The task is to find, among 12 crystals that contain nitrogen, a crystal with a band gap of 2.18 eV give or take 0.09 eV. We work through the candidates one by one, using LDA in GPAW. Before these calculations, all structures were relaxed with PBE.

The mean atomic mass of the candidates is already available and is listed here.

```
candidate  structure  mean atomic mass (u)
YSc3In2N6       Pmm2                    45
HfN        rock salt                    96
TaMoN2         P-3m1                    76
AlIn3N4         Pmm2                    53
GaIn3N4           Pm                    59
Al2InN3         Immm                    35
Ga3InN4           Cm                    48
Si2GeN4           Pm                    26
Nb2WCN2         Amm2                    68
Zr2HfTiN4         Cm                    58
YAl2InN4        Pmm2                    39
Ti4SN4O           Cm                    30
```

When choosing among crystals that contain nitrogen, it helps that a higher mean atomic mass has mostly gone with a smaller band gap in earlier results for such crystals. We let this guide the search.

First up is TaMoN2. Its band gap is 0.00 eV. That is too low, so next we take a crystal with a lower mean atomic mass: Al2InN3, whose mean atomic mass is 35 u. It gives 2.18 eV. This crystal matches the target of 2.18 eV, so the search ends after two runs.